The band gap of SnBiSbTe4 (single layer) should come to 0.569 eV, within 0.010 eV. The question is which strain along the line at right angles to a shortest lattice vector under uniaxial stress achieves this, and PBEsol calculations in SIESTA settle it. The crystal structures were relaxed beforehand with PBE. Runs were possible at a fixed set of values, namely 0, +1, +2 and +3 %.

The first run, at +3 %, gives 0.500 eV. The first result, from an end of the range, was too low. All remaining settings lie on one side of it. The next choice is +1 %. That run returns 0.667 eV. Drawing a straight line through the last two results points to about +2.2 %. The closest setting we can use is +2 %. It gives 0.574 eV. This meets the target closely enough, and the search ends.